## Mean nearest-neighbour distance of Al2GaSb3 (P3m1) as a function of biaxial strain in the (10-10) plane

Below, the biaxial strain in the (10-10) plane is varied for Al2GaSb3 (P3m1) until its mean nearest-neighbour distance lies within 0.0006 Å of 2.6608 Å. The calculations were done in the unnamed plane-wave code with r2SCAN+D3(BJ)-ATM+SOC. Keep in mind that runs exist for 0, +0.8, +1.6 and +2.4 % only.

We start at 0 %, which gives 2.6541 Å.

The value so far is too low. Since stretching a crystal usually moves its atoms apart, the next run moves to +1.6 %, which gives 2.6639 Å.

A straight line through the last two runs reaches the target at about +1.09 %. The nearest setting available is +0.8 %, which gives 2.6607 Å.

This meets the target within the tolerance. In total the search took three runs.